## Sifting through films that contain oxygen in pursuit of a given ionisation energy

The task is to find, among 8 films that contain oxygen, one with an ionisation energy of 6.48 eV, give or take 0.10 eV. Candidates are calculated one by one with SCAN in GPAW. The crystal structures had already been relaxed with PBEsol before these calculations were made. For each candidate, the band gap has already been calculated. Those values are as follows.

```
candidate,crystal structure,film,band gap (eV)
Zr3Se2O4(001),–,"8 Å, Se at the surface",1.1
Y2O3(001),P-42_1c,11.7 Å,2.8
TiO2(001),–,"7 Å, O at the surface",2.0
Ti3Se2O4(001),–,"7 Å, Se at the surface",0.8
ZrO2(001),–,"8 Å, O at the surface",4.3
SiO2(0001),P3_221,16.4 Å,4.4
SiGeO4(100),P-42_1m,8.6 Å,3.6
Ti3S2O4(001),–,"7 Å, S at the surface",1.3
```

Earlier results for films that contain oxygen show that those with a larger band gap mostly have a higher ionisation energy as well, which helps to guide the choice. First up is SiO2(0001): its ionisation energy comes out at 8.71 eV. Too high, so we turn to a smaller band gap, choosing TiO2(001) (2.0 eV), which gives 6.50 eV. This crystal is the one the search set out to find.